## Pressure as a control parameter for the mean nearest-neighbour distance of Sr2CrN3 (P-1)

The pressure at which the mean nearest-neighbour distance of Sr2CrN3 (P-1) reaches 2.001 Å, within 0.002 Å, was determined from MS2 calculations performed with VASP. Runs can be performed only at the settings 0, 3, 6 and 12 GPa, and no intermediate values are accessible.

At 0 GPa, a value of 2.048 Å was obtained. The value obtained so far was too high. Since pressure usually brings the atoms closer together, the search moved to 3 GPa, which gave 2.035 Å. A linear estimate based on the last two results places the target near 10.8 GPa. The closest available setting is 12 GPa, at which 2.002 Å was obtained. This result agrees with the target within the tolerance, so that no further runs were required.